We want to find the share of In replaced by Sn at which the lattice parameter a of Sc3InB (Pm-3m) comes to 6.612 Å, to within 0.003 Å, and use SevenNet-0 calculations in SevenNet for this purpose. The calculations can only be run at the following settings: 0, 33.3, 66.7 and 100 %.

At 33.3 %, the starting point, the result is 6.629 Å. Too high, then. To learn which way to go, a second run is made at 0 %, and it gives 6.652 Å. A straight line through the last two runs reaches the target at about 58 %. The nearest setting available is 66.7 %, which gives 6.610 Å. The result therefore meets the target of 6.612 Å within the tolerance, and we end the search.